Which of the crystals that contain aluminium has the wanted bulk modulus

Among 17 crystals that contain aluminium, we looked for one with a bulk modulus of 87 GPa, within 4 GPa. The bulk modulus was calculated with PET-OMat-S in UPET 0.3.1, candidate by candidate. The table shows the formation energy of the candidates, as found in earlier calculations.

```
candidate	structure	formation energy (eV/atom)
Al2GaPN2	P2_1	-0.800
AlGaIn2Sb2As2	Pm	-0.184
AlGa2Fe9	I4/mmm	-0.119
AlCoCu2	P3m1	-0.027
AlIn4SbAs4	P1	-0.240
AlIn3Bi2As2	Cm	-0.097
ScAlInN3	C2/c	-0.861
ZrHfTiAlN	Amm2	-0.992
Al3CoNiCu	P4mm	-0.497
Al8Co3Ni	Pm-3m	-0.337
Al5GaSb3As2P	Pm	-0.283
Ti3Al6Ni2W	P2/m	-0.390
ZrHfAlPd	F-43m	-0.211
AlCuAg	half-Heusler	0.100
CaAlIn	Imma	-0.327
Al5BP6	Cm	-0.504
Al6SbAs4P	Cm	-0.430
```

Earlier results for crystals that contain aluminium showed a pattern. Those with a higher formation energy mostly had a lower bulk modulus. This guided the choice.

1. A first calculation on AlCoCu2 gave a bulk modulus of 135 GPa.
2. Above the target. A crystal with a higher formation energy was needed. We took AlCuAg (0.100 eV/atom), which gave 86 GPa.

This crystal met the target of 87 GPa. The search ended.